Finding a crystal with a given defect formation energy among titanium vacancies

Target: a defect formation energy of 13.3 eV, within 0.2 eV, from a pool of 12 titanium vacancies. Each run covers one candidate, using PBE in VASP 6.6.1.

For each candidate, the outward shift of the neighbours from earlier calculations is as follows.

| candidate | crystal structure | defect | mean outward shift of neighbours (Å) |
|---|---|---|---|
| HfTiSi4 | Amm2 | Ti vacancy, −2.4% biaxial strain in the (010) plane, cell of 29 atoms | −0.1 |
| LiTi2SbS6 | R3 | Ti vacancy (site 1 of 2), cell of 29 atoms | 0.0 |
| Ti2Al3Co3 | P-4m2 | Ti vacancy (next to 8 Al and 4 Co), cell of 31 atoms | −0.1 |
| TiTaC2 | Pmm2 | Ti vacancy, cell of 31 atoms | 0.1 |
| Hf2TiN3 | P-3m1 | Ti vacancy, cell of 47 atoms | 0.1 |
| TiZn2O4 | P4_122 | Ti vacancy, cell of 27 atoms | 0.3 |
| TiTaCN | R3m | Ti vacancy, cell of 27 atoms | 0.1 |
| TiWC2 | R-3m | Ti vacancy, cell of 27 atoms | 0.0 |
| Ti6GaBSb | P-6 | Ti vacancy (14-fold site), cell of 26 atoms | 0.1 |
| Ti3Se4 | P6_3/m | Ti vacancy, cell of 27 atoms | 0.0 |
| Ti2C | Fd-3m | Ti vacancy, cell of 23 atoms | 0.1 |
| HfTi4N5 | I4/m | Ti vacancy, cell of 29 atoms | 0.1 |

Earlier results for titanium vacancies show that those with a larger outward shift of the neighbours mostly have a higher defect formation energy. This guides the choice of candidates.

We start with the Ti vacancy in Ti2Al3Co3, which gives 1.1 eV. With the result too low, we turn to the Ti vacancy in TiZn2O4, which has a larger outward shift of the neighbours (0.3 Å). Result: 13.2 eV. With this result, the crystal that was looked for is found after two runs.